# Finding a wanted change in volume per atom among oxygen-doped crystals

Which of 9 oxygen-doped crystals has a change in volume per atom of −4.440 %, within 0.100 %? The change in volume per atom is calculated one candidate at a time with PBE in GPAW 26.7.0. Earlier calculations provide the distance to the site's neighbours for all candidates. They are listed here.

```
candidate	crystal structure	defect	mean distance to neighbours (Å)
Si5GeN8	I-4	O-doped, cell of 28 atoms	1.899
ZnGeN2	R3m	O-doped, cell of 28 atoms	2.120
Si3Ge3N8	Imm2	O-doped, cell of 28 atoms	2.044
Na2BrF	P4/mmm	O-doped, cell of 32 atoms	2.484
ZnSiH6	Imma	O-doped, cell of 32 atoms	1.631
Si6Ge5Sn	Cm	O-doped, cell of 24 atoms	2.525
C	diamond	O-doped, cell of 32 atoms	1.746
Si2GeN4	R3m	O-doped, cell of 28 atoms	1.971
ZrN	rock salt	O-doped, cell of 32 atoms	2.385
```

Among oxygen-doped crystals, earlier results link a larger distance to the site's neighbours to a smaller change in volume per atom in most cases. We use this to choose.

We start with O-doped ZnGeN2, which gives 1.878 %. Too high. Next is O-doped Na2BrF, whose distance to the site's neighbours is larger at 2.484 Å. The result is −4.506 %. This crystal is the one that was looked for.